It is to be determined at which biaxial strain in the (001) plane the strain normal to the plane of WP2 (Cmc2_1) reaches -0.572 %, within 0.100 %. This is answered by calculations with HSE06 in the unnamed code. Runs are restricted to the settings -2, -1, +1 and +2 %.

The search is started at +2 %, where -1.246 % is found. The value obtained so far is too low. Since a crystal that is stretched in a plane usually gets thinner across it, the next run is made with -1 %, which gives 0.677 %. The last two runs are joined by a straight line, which meets the target at roughly +0.9 %. A run at +1 %, the nearest available setting, yields -0.641 %. This result is accepted as within the tolerance, and the search is concluded.